Task: determine the strain along [11-20] under uniaxial stress for which the volume per atom of Hf4TiCN4 (R3m) equals 11.527 Å³ to within 0.006 Å³, using PBE calculations in VASP. We may carry out runs at -0.75, 0, +0.75 and +1.5 % and at no intermediate or additional settings.

A first calculation at 0 % yields 11.446 Å³. At present the value is too low. It is known that stretching a crystal usually gives it more volume, so the search moves to +1.5 %. This gives 11.530 Å³. That is close enough to the target, so we stop here.